Selecting one of the crystals of space group R3 by its elastic constant C12

The question here is which of 11 crystals of space group R3 has an elastic constant C12 of 156.4 GPa, to within 5.0 GPa. I calculated the elastic constant C12 of the candidates one after another with MACE-MPA-0+D3(BJ), using MACE 0.3.16.

Earlier calculations provide the volume per atom for each of the candidates. These values are collected in the table below.

\begin{tabular}{lr}
\hline
candidate & volume per atom (Å³) \\
\hline
Li2HfTeO6 & 10.77 \\
ScGa3O6 & 10.28 \\
TiZn2GeO6 & 10.30 \\
ScIn3O6 & 12.70 \\
ScAl3O6 & 9.26 \\
HfZn2GeO6 & 10.86 \\
GaBi3O6 & 14.71 \\
Y2GaInO6 & 13.02 \\
HfZnCdGeO6 & 11.18 \\
NaLiTaNbS6 & 19.84 \\
AlFeBi2O6 & 11.98 \\
\hline
\end{tabular}

Within crystals of space group R3, earlier calculations show that the elastic constant C12 mostly moves against the volume per atom, such that a larger volume per atom means a lower elastic constant C12. The search followed this trend. The first candidate was ScAl3O6, for which I obtained an elastic constant C12 of 165.6 GPa. That is too high. Moving to a larger volume per atom, I calculated ScGa3O6, whose volume per atom is 10.28 Å³, and found 163.5 GPa. A linear estimate from the last two results places the target near a volume per atom of 13.73 Å³. The nearest remaining candidate is Y2GaInO6, with 13.02 Å³, which gave 132.6 GPa. Drawing a straight line through the two most recent points, I expect the target at a volume per atom of roughly 10.91 Å³. I therefore calculated HfZn2GeO6, whose volume per atom of 10.86 Å³ is the closest left, and obtained 143.2 GPa. The result lies below the target, which calls for a smaller volume per atom. I took TiZn2GeO6, at 10.30 Å³, and its calculation gave 153.5 GPa. The crystal thus meets the criterion, and the search was complete after five runs.